The aim is to find, among 12 crystals that contain thorium, a crystal whose Young's modulus is 49 GPa within 4 GPa. We calculate one candidate after another, using SevenNet-l3i5 in SevenNet 0.13.0. For each candidate, the mean nearest-neighbour distance is available from previous calculations and is listed below.

```
candidate      structure  mean nearest-neighbour distance (Å)
ThN            rock salt                                2.588
ThCdSe3             Cmcm                                2.854
ThNi2P2           P4/nmm                                2.459
Th4AsP3Te4         I-42m                                3.030
Th5Sn3          P6_3/mcm                                3.226
ThSeO             P4/nmm                                2.653
Th5Sb3          P6_3/mcm                                3.181
Th2Al             I4/mcm                                3.103
ThSO              P4/nmm                                2.600
Th3Pb2            P4/mbm                                3.273
ThFeSe3             Cmcm                                2.572
ThNiSn      half-Heusler                                2.845
```

To choose the next candidate, we rely on a trend seen in earlier results for crystals that contain thorium: a larger mean nearest-neighbour distance mostly comes with a lower Young's modulus.

1. We start with ThSeO, which gives 124 GPa.
2. To bring the result down, we choose Th2Al, whose mean nearest-neighbour distance is larger at 3.103 Å. The calculation gives 60 GPa.
3. The straight line through the last two results meets the target at a mean nearest-neighbour distance of about 3.180 Å, so Th5Sb3, with 3.181 Å, comes next. It gives 58 GPa.
4. That is too high, so next comes a crystal with a larger mean nearest-neighbour distance: Th5Sn3, whose mean nearest-neighbour distance is 3.226 Å. It gives 49 GPa.

So this is the crystal in question, and no further candidates need to be checked.